A target maximum gap near the Fermi level of 4.97 eV, with a tolerance of 0.10 eV, is set for AlN (wurtzite). The required share of N replaced by C is located by calculations with SCAN in VASP 6.6.1. The crystal structures had been relaxed beforehand with r2SCAN. Only the settings 0, 5.56, 12.5 and 25 % are available for runs.

At 5.56 %, a value of 3.50 eV is obtained in the first run. The value falls short of the target. Since the direction is not known from a single run, a second run is made at 0 %, giving 4.90 eV. The tolerance is met, and the search is concluded after two runs.